We have 12 crystals that contain iron. We want one with a mean nearest-neighbour distance of 2.5395 Å, give or take 0.0300 Å. Each candidate is calculated separately with MACE-MPA-0 in MACE.

Here are the candidates with their mean atomic mass. These values are known in advance.

| candidate | structure | mean atomic mass (u) |
|---|---|---|
| MnFe2Pt | P-6m2 | 90 |
| FeCoNi4Pt6 | I4/mmm | 127 |
| Fe4C | Pm-3m | 47 |
| Fe2CoNi2 | Imm2 | 58 |
| Fe2Co5 | C2/m | 58 |
| FeNi | Fmmm | 57 |
| AlFeO3 | R32 | 26 |
| Fe2NiCuPt4 | Pmma | 127 |
| LuFeBC | P4mm | 63 |
| Fe2Pd3Pt2 | I4/mmm | 117 |
| Cr2FeTe4 | spinel | 96 |
| FeNi2S4 | spinel | 43 |

For crystals that contain iron, a higher mean atomic mass mostly goes with a larger mean nearest-neighbour distance. Earlier results show this. It helps us pick the next candidate.

First we calculate Fe2Co5. The result is 2.4612 Å. This falls short of the target. Next we look for a higher mean atomic mass. We take LuFeBC, whose mean atomic mass is 63 u. It yields 1.8601 Å. This step did not help. The result for LuFeBC went the wrong way. The mean atomic mass is only a rough guide. So we keep searching. Since the value falls short of the target, the search moves to FeCoNi4Pt6, whose mean atomic mass of 127 u is higher. Its result is 2.6527 Å. A straight line through the last two results puts the target at a mean atomic mass of about 118 u. Of the remaining candidates, Fe2Pd3Pt2 comes nearest (117 u), and it gives 2.6703 Å. The result for Fe2Pd3Pt2 moved away from the target. This goes against the rule of thumb. So the mean atomic mass is not all that counts. We continue the search. As the result lies above the target, Cr2FeTe4 is chosen next for its lower mean atomic mass of 96 u. It yields 2.6457 Å. The value lies above the target. The next candidate should have a lower mean atomic mass. MnFe2Pt has 90 u, and it gives 2.5314 Å. This crystal is the one we wanted. The search ends after six runs.